This section locates, by PBEsol calculations in VASP, the pressure for which the net spin moment per atom of MnS (wurtzite) equals 2.328 μB within 0.020 μB. Calculations are available only at 0, 1.5, 3, 4.5 and 6 GPa.

Starting at 0 GPa, we obtain 2.445 μB. At the extreme setting the first result was too high, which leaves settings on one side only. The next run, at 3 GPa, gave 2.335 μB. The target of 2.328 μB is thus met within the tolerance, and the search stops here.